Calculations with PET-OMAD-S in UPET determine the share of Pb replaced by Sn at which Pb (fcc) has a lattice parameter a of 4.7156 Å, to within 0.0100 Å. The available settings are limited to 0, 25, 50, 75 and 100 %.

Starting at 0 %, the calculation gives 4.9356 Å. Run one sat at the edge of the available settings and came out too high. With one side left to search, 50 % is next. Result: 4.8308 Å. The value moved toward the target without reaching it, so the next run goes further, to 75 %. It gives 4.7807 Å. Right direction, too short a step. The next run, at 100 %, gives 4.7211 Å. This is within tolerance. The search ends.

The table gives every run in chronological order.

| share replaced (%) | a (Å) |
|---|---|
| 0 | 4.9356 |
| 50 | 4.8308 |
| 75 | 4.7807 |
| 100 | 4.7211 |